The aim is to find, among 11 crystals with the rock-salt structure, one with a volume per atom of 14.80 Å³ (tolerance 0.50 Å³). Candidates are calculated one by one using WC in GPAW 26.7.0.

The candidates and their previously known mean atomic mass are listed here.

```
candidate,mean atomic mass (u)
YSe,83.9
CeO,78.1
MnN,34.5
ScN,29.5
InN,64.4
GeC,42.3
PbSe,143.1
TaC,96.5
CdS,72.2
CdO,64.2
PtSe,137.0
```

The choice was guided by earlier results for crystals with the rock-salt structure: where the mean atomic mass is higher, the volume per atom is mostly larger as well.

A first calculation for InN returns 12.54 Å³.

The value is below the target, so CeO is chosen for its higher mean atomic mass of 78.1 u. Its result is 14.96 Å³.

That matches 14.80 Å³ closely enough, so the search stops after two runs.